Finding the biaxial strain in the (001) plane that gives ZrHfO4 (I4_1/a) a wanted mean nearest-neighbour distance

Question: what biaxial strain in the (001) plane gives ZrHfO4 (I4_1/a) a mean nearest-neighbour distance of 2.0561 Å, within 0.0009 Å? Runs at several settings with r2SCAN in VASP answer it. The calculations are limited to -1, -0.5, 0, +0.5 and +1 %, and no other settings are possible.

The first run, at 0 %, gives 2.0517 Å. So far the result is too low. From physics we know that stretching a crystal usually moves its atoms apart. Following that, the next run is at +0.5 %, which gives 2.0562 Å. Since this lies within the tolerance, the setting is accepted and the search ends.